This search aims to identify, among 9 crystals that contain tin, one whose volume per atom equals 27.1 Å³ within 0.6 Å³. The volume per atom of each candidate is computed individually with optB88-vdW in VASP. The mean atomic mass is already known for each candidate and is listed in the following table.

| candidate | mean atomic mass (u) |
|---|---|
| Si2Ge3Sn3 (Fmm2) | 78.77 |
| Ge7Sn3Pb2 (Cm) | 106.58 |
| WSnS4 (P-6m2) | 71.80 |
| Ba2TiSnO6 (P4/mmm) | 53.72 |
| Ge7Sn3C2 (Cm) | 74.05 |
| GeSnO4 (Cmmm) | 42.56 |
| PtSn (NiAs type) | 156.90 |
| Ge3Sn (P-4m2) | 84.15 |
| GeSn3O8 (Immm) | 46.40 |

For crystals that contain tin, the volume per atom is mostly larger where the mean atomic mass is higher, according to earlier results. This relation informs the selection.

The search starts with Ge7Sn3Pb2, for which the calculation gives 30.2 Å³.

To bring the result down, a candidate with a lower mean atomic mass is needed. The next calculation is for Si2Ge3Sn3, with a mean atomic mass of 78.77 u, and gives 27.5 Å³.

The result matches the target of 27.1 Å³ within the tolerance, so this crystal is the one sought, found after two runs.